### Pressure required for a target lattice parameter c of GaAlAs2 (P3m1)

The pressure is sought at which GaAlAs2 (P3m1) has a lattice parameter c of 6.51 Å within 0.01 Å. Each run is an r2SCAN calculation in VASP. Settings other than 0, 2, 4 and 8 GPa are not available.

First run: 0 GPa, with 6.59 Å. Because pressure usually shortens the lattice parameters, a value that is too high calls for a move to 4 GPa. That setting gives 6.49 Å. With the target between the results at 0 GPa and 4 GPa, the next run at 2 GPa gives 6.54 Å. No setting meets the tolerance. The target 6.51 Å lies between the results for 2 GPa and 4 GPa, but neither is close enough. The nearest is 4 GPa, with 6.49 Å. Linear interpolation reaches the target at about 3.2 GPa.